Here the task is to tune the pressure until the lattice parameter a of AlCoAg2 (P3m1) is 2.7785 Å, within 0.0050 Å. The runs are done with MACE-MPA-0 in MACE 0.3.16. In this exercise, calculations are limited to 0, 5, 10 and 15 GPa.

We start at 0 GPa and get 2.8543 Å.

We move to 5 GPa, since the value so far is too high and pressure usually shortens the lattice parameters. This run gives 2.8108 Å.

Fitting a straight line through the last two runs gives about 8.7 GPa for the target. The next run is therefore at 10 GPa, the nearest available setting, and gives 2.7789 Å.

We are within the tolerance now, so the search stops here after three runs.

The table below lists all the runs described above, in the order in which they were made.

| pressure (GPa) | a (Å) |
|---|---|
| 0 | 2.8543 |
| 5 | 2.8108 |
| 10 | 2.7789 |